## A chosen density sought among crystals of four elements

Among 14 crystals of four elements, one with a density of 7.24 g/cm³, within 0.20 g/cm³, was to be found. Candidates were calculated one at a time with SevenNet-l3i5 in SevenNet.

The mean atomic mass is already known for every candidate and is listed below:

| candidate | mean atomic mass (u) |
|---|---|
| Ti3V3Al2C4 (P3m1) | 33 |
| Sc3AlGa2N6 (Cm) | 32 |
| Li2SnTeO6 (R3) | 36 |
| CsAlSiO4 (P1) | 36 |
| Bi2SeCl2O (P-4m2) | 97 |
| AlGaIn2Sb4 (Pmm2) | 102 |
| Hf2InAuO6 (P4/mmm) | 76 |
| HfW3Mo2N6 (C2/m) | 84 |
| Li2YInO4 (I-4m2) | 35 |
| BaSrNi2O4 (Amm2) | 51 |
| SrCdS2O8 (Amm2) | 33 |
| Sr2ZrHfO6 (Amm2) | 54 |
| AlW3MoS8 (R3m) | 72 |
| MgAg2C2O6 (R-3) | 33 |

The candidates were chosen with the help of earlier results for crystals of four elements, in which a higher mean atomic mass mostly goes together with a higher density. The first candidate taken was BaSrNi2O4, and its density came out as 5.58 g/cm³. Too low, so the search moved to a higher mean atomic mass, choosing AlW3MoS8 at 72 u. It gave 6.58 g/cm³. The last two results, joined by a straight line, reach the target at a mean atomic mass of about 86 u. The candidate nearest to this, HfW3Mo2N6 (84 u), gave 13.21 g/cm³. A straight line through the last two results puts the target at a mean atomic mass of about 73 u. Of the candidates left, Hf2InAuO6 comes nearest (76 u), and it gave 9.35 g/cm³. No crystal meeting the criteria was identified in four runs. A mean atomic mass in the range 72 u to 76 u is indicated by the results and by the rule used for the search, but no candidate that has not yet been tried lies in that range. The best result, 6.58 g/cm³, was obtained for AlW3MoS8.